We want the maximum atomic spin moment of MnAu (CsCl type) at 3.937 μB, within 0.007 μB. Calculations with PBE in VASP tell us which biaxial strain in the (111) plane achieves this. We restrict the search to -3, -1.5, 0, +1.5 and +3 %, since these are the only settings at which a run is possible.

The first run, at 0 %, gives 3.880 μB. The result is below the target. To find the direction, we run at +1.5 % as well, and obtain 3.918 μB.

The value approaches the target but does not reach it. At +3 %, further along, we get 3.953 μB. We find no setting within the tolerance. The results for +1.5 % and +3 % enclose the target, 3.937 μB, and +3 % lies closest at 3.953 μB. Drawing a straight line between the two, we estimate the target at about +2.3 %.